We run VASP with r2SCAN on Al3Cu4Ru3 (Pm) and change the pressure until the lattice parameter a lands on 4.881 Å, within 0.002 Å. The runs are limited to 0, 2.5, 5 and 10 GPa, and nothing in between.

We begin with 2.5 GPa, which gives 4.891 Å. Right now we are too high. Here the physics helps: pressure usually shortens the lattice parameters. That points us to 10 GPa, which gives 4.854 Å. Fitting a straight line to the last two results, we land at roughly 4.5 GPa. The closest setting is 5 GPa, and there we get 4.880 Å. This one lands close enough to 4.881 Å, inside the tolerance, and the search ends.